### Finding the pressure that gives MgCd2S3 (P6_3mc) the band gap we want

For MgCd2S3 (P6_3mc), we look for the pressure that brings the band gap to 1.66 eV, within 0.01 eV. Each run uses PBE in VASP. The runs are limited to 0, 1.5, 3, 4.5 and 6 GPa, and nothing in between.

Our first try is at 0 GPa, and it comes out at 1.59 eV. Starting at an end of the range, we get a value that is too low. That leaves one direction to search in. 3 GPa comes next and gives 1.72 eV. A straight line through the last two runs hits the target at about 1.6 GPa. The nearest setting we can use is 1.5 GPa, and it gives 1.66 eV. That is within the tolerance, so we stop here after three runs.